Calculations with LDA, run in VASP, are used to find the biaxial strain in the (001) plane that brings the mean nearest-neighbour distance of Sn (Imma) to 2.8865 Å, allowing 0.0080 Å either way. The calculations can only be run at a fixed set of settings, however: -4.5, -3, -1.5 and 0 %.

Starting at 0 %, we obtain 2.9995 Å. Because stretching a crystal usually moves its atoms apart, a value that is too high points towards -3 %. Running that setting yields 2.9112 Å. Drawing a straight line through the two most recent results puts the target near -3.8 %. We run at -4.5 %, the closest setting on offer, and get 2.8692 Å. The target of 2.8865 Å falls in the gap between two neighbouring settings, -4.5 % and -3 %, and neither result is within the tolerance. The search therefore stops with -4.5 % as the closest, at 2.8692 Å. Drawing a straight line between the two results suggests the target would be met at about -3.9 %.